The search concerns 10 crystals of four elements. The aim is to find one with a band gap of 4.5 eV ± 0.1 eV, calculating the candidates one at a time with LAK in VASP. Prior to the calculations, each structure was relaxed using PBEsol. The mean atomic mass of each candidate is already known and is listed below.

```
candidate           mean atomic mass (u)
NiMoPb2O6 (Fm-3m)                     67
SrCaZr2O6 (I-42m)                     41
Ga5SbAs2P2 (R3m)                      68
CsLaZr2Se6 (P-6m2)                    93
HfTi2WO8 (Pm)                         49
Co2Pd2Si3Ge (Pm)                      61
Au4SiPbP4 (Amm2)                     115
Ba2HfTiO6 (Pmm2)                      60
Ti2SnPb3O9 (P4mm)                     65
La4Mn3FeSi4 (Pmm2)                    74
```

Earlier results for crystals of four elements show that those with a higher mean atomic mass mostly have a smaller band gap. This guides the choice. The search starts with Ti2SnPb3O9, which gives 2.2 eV. The value lies below the target. Next comes SrCaZr2O6, which has a lower mean atomic mass, namely 41 u, and gives 4.5 eV. The result matches the target of 4.5 eV within the tolerance. This crystal is the one looked for.